We ask what pressure brings the mean nearest-neighbour distance of TaWMo2Si4Ge4 (Imm2) to 2.631 Å, allowing a deviation of 0.003 Å. The answer is sought through calculations with PBE in VASP. The calculations, however, can be carried out only at the settings 0, 5, 10 and 20 GPa, and the answer must therefore be sought among these values.

The search opens with a run at 0 GPa, which gives 2.667 Å.

It is known that pressure usually brings the atoms closer together. With the current value too high, this fixes the side on which the search must continue, and the run with 5 GPa returned 2.647 Å.

A straight line through the last two runs reaches the target at about 9.0 GPa. The nearest available setting is 10 GPa, which gives 2.629 Å.

With this value inside the tolerance, the search comes to an end.